Among 10 films with (11-20) faces, a crystal is sought whose ionisation energy is 5.2 eV, to within 0.1 eV. For this purpose the ionisation energy is calculated candidate by candidate with PW91 using GPAW. All calculations were performed on structures that had been relaxed with PBE beforehand.

Values of the band gap are available from earlier calculations for all candidates and are summarised in the following table.

```json
[
  {"candidate": "NaHClF(11-20)", "crystal structure": "R3m", "film": "10.2 Å", "band gap (eV)": 4.775},
  {"candidate": "AgBiS2(11-20)", "crystal structure": "R-3m", "film": "8.1 Å", "band gap (eV)": 0.990},
  {"candidate": "ZnCdSeS(11-20)", "crystal structure": "P3m1", "film": "4.1 Å", "band gap (eV)": 2.652},
  {"candidate": "SrHfCO(11-20)", "crystal structure": "R3m", "film": "6.9 Å", "band gap (eV)": 0.834},
  {"candidate": "ZrCdSeC(11-20)", "crystal structure": "P3m1", "film": "8.0 Å", "band gap (eV)": 0.855},
  {"candidate": "InN(11-20)", "crystal structure": "wurtzite", "film": "5.4 Å", "band gap (eV)": 0.376},
  {"candidate": "SiSn(11-20)", "crystal structure": "R-3m", "film": "6.4 Å, H-capped", "band gap (eV)": 1.261},
  {"candidate": "Si5Sn(11-20)", "crystal structure": "P3m1", "film": "4.0 Å, H-capped", "band gap (eV)": 2.069},
  {"candidate": "AlInCu2O4(11-20)", "crystal structure": "P-3m1", "film": "7.8 Å", "band gap (eV)": 0.285},
  {"candidate": "Ge2SnTe2Se(11-20)", "crystal structure": "P3m1", "film": "4.2 Å", "band gap (eV)": 0.843}
]
```

The choice is guided by a trend seen in earlier results for films with (11-20) faces: among them, a larger band gap mostly goes with a higher ionisation energy.

The search begins with NaHClF(11-20), and its ionisation energy is found to be 7.0 eV. This result is too high, so a crystal with a smaller band gap is taken next: ZnCdSeS(11-20), with a band gap of 2.652 eV. It gives 6.2 eV. Since the value exceeds the target, a candidate with a smaller band gap is chosen, namely AgBiS2(11-20) (0.990 eV). The calculation yields 4.8 eV. A straight line through the last two results places the target at a band gap of about 1.465 eV. Of the candidates left, SiSn(11-20) comes nearest, with 1.261 eV, and it gives 4.8 eV. The value is too low. The next candidate is therefore Si5Sn(11-20), whose band gap is larger, at 2.069 eV, and for which 5.2 eV is obtained. The target of 5.2 eV is met within the tolerance, and the search among the crystals ends here.